Which of 10 crystals that contain caesium has a band gap of 2.482 eV, within 0.100 eV? The band gap is calculated for one candidate at a time with PBE+SOC in SIESTA 5.4.2. The calculations start from structures that were relaxed earlier with PBEsol. The mean atomic mass of each candidate is already known and is listed below.

```
candidate            structure  mean atomic mass (u)
CsRbH2                    R-3m                 55.10
CsKH2                     R-3m                 43.51
CsRbGeI5Br                Imm2                111.71
CsRbPbI5Br                Imm2                126.66
CsTlH2                    R-3m                 84.83
CsPbF3        cubic perovskite                 79.42
CsAgH2                    R-3m                 60.70
Cs2Pb2Br3Cl3              P4mm                102.63
Cs2Pb2Br3Cl3             P-4m2                102.63
CsNaH2                    R-3m                 39.48
```

The choice of candidates is guided by earlier results for crystals that contain caesium: there, a higher mean atomic mass mostly comes with a smaller band gap. The first calculation is for Cs2Pb2Br3Cl3 (P-4m2). Its band gap comes out as 0.582 eV. The last result falls short of the target, so CsKH2 is calculated next, with a lower mean atomic mass of 43.51 u. It gives 2.473 eV. This value matches 2.482 eV within the tolerance, so this crystal is the one that was looked for.